This section determines the thickness of a film with (001) faces at which SiO2 (P4_12_12) has a band gap of 3.988 eV, to within 0.020 eV, using PBE calculations in SIESTA. The geometry of each crystal comes from a prior relaxation with LDA. I could run the calculations only at the following settings: 5.2, 6.9, 8.6 and 10.3 Å.

At 5.2 Å, the first calculation yielded 3.533 eV. Since the first result, taken at the outermost setting, was too low, only one direction was left to explore. The next run used 6.9 Å and returned 3.805 eV. Going further in the same direction, to 10.3 Å, gave 3.986 eV. With this value inside the tolerance, I ended the search, having made three runs.